Searching crystals that contain antimony for a target band gap

The search covers 14 crystals that contain antimony and looks for a band gap of 0.867 eV ± 0.100 eV. Each candidate gets its own HSE06 calculation in VASP. All structures were relaxed with PBEsol before these calculations. Already known for each candidate is the mean atomic mass, listed here:

| candidate | structure | mean atomic mass (u) |
|---|---|---|
| Sn2Sb2Te5 | C2/m | 124.33 |
| Al2Sb2AsP3 | P3m1 | 58.17 |
| GaSb | Immm | 95.74 |
| In6SbAs2P3 | P31m | 87.79 |
| AlB2Sb2As | P3m1 | 61.17 |
| Na3SbS4 | I-43m | 39.87 |
| Ga3InSb4 | P-43m | 101.38 |
| TaSbO5 | Amm2 | 54.67 |
| Al3Sb2As | Imm2 | 66.56 |
| Al4Ga5InSb10 | Pm | 89.45 |
| GaIn2Sb3 | Cmcm | 110.77 |
| Ca4Sb2Se | P-6m2 | 68.97 |
| Ta3SbSe10 | P4mm | 103.88 |
| Al3In3Sb2As3P | P31m | 77.06 |

Earlier results for crystals that contain antimony show a trend: as the mean atomic mass grows, the band gap mostly falls. This trend steers the choice of the next candidate.

For Na3SbS4, the first candidate, the calculation gives 3.010 eV. The value is too high. Next comes Al4Ga5InSb10, with a higher mean atomic mass of 89.45 u, and it gives 0.925 eV. That is within the tolerance, so this crystal is the one sought. The search stops here.